### Maximum gap near the Fermi level screening across point defects in crystals that contain cadmium

Among 11 point defects in crystals that contain cadmium, I searched for a maximum gap near the Fermi level of 2.04 eV within 0.05 eV, running PBEsol in GPAW for one candidate at a time.

For reference, here is the distance to the site's neighbours of every candidate, taken from earlier calculations:

```
candidate,crystal structure,defect,mean distance to neighbours (Å)
CdSe,wurtzite,25% Be,2.3890
ZnCdTe2,P-4m2,12.5% Bi,2.7321
TiZnCdSe4,I-4,"Hg-doped, −3% biaxial strain in the (001) plane, cell of 35 atoms",2.6411
Cd3Te2Se,Imm2,10% Sb,2.7260
CdTe,zinc blende,"Fe-doped, cell of 32 atoms",2.5958
CdGeP2,I-42d,25% In,2.5568
Zn3Cd3SeS5,Cm,"Li-doped, cell of 24 atoms",2.4503
Ga2CdS4,I-4,"Al-doped, cell of 35 atoms",2.3008
CdPbSe2,R-3m,"Bi-doped, cell of 28 atoms",2.9633
Cd2PCl,R3m,"S-doped, +2.4% biaxial strain in the (0001) plane, cell of 28 atoms",2.5567
ZnCdSi2P4,I-4,"Hg-doped, cell of 40 atoms",2.5102
```

In point defects in crystals that contain cadmium, the distance to the site's neighbours and maximum gap near the Fermi level have mostly moved in opposite directions in earlier results: a larger distance to the site's neighbours, a smaller maximum gap near the Fermi level. That is used to pick the next candidate.

ZnCdTe2 with 12.5% Bi first: 0.23 eV.

The result is too low. Al-doped Ga2CdS4, whose distance to the site's neighbours is 2.3008 Å and so smaller, gives 2.06 eV.

This crystal meets the target within the tolerance. Total: two runs.